Problem: determine the biaxial strain in the (11-20) plane that gives GaIn3Se4 (P3m1) a density of 5.16 g/cm³ ± 0.01 g/cm³. Method: MACE-MPA-0+D3(BJ), as run in MACE 0.3.16. Runs can be carried out at -1, -0.5, 0, +0.5 and +1 %, and at no other setting.

We begin at 0 %, which yields 5.24 g/cm³.

The value so far is too high. Since stretching a crystal usually lowers its density, the next setting is +1 %, which gives 5.16 g/cm³.

This meets the target of 5.16 g/cm³ within the tolerance. The search is complete.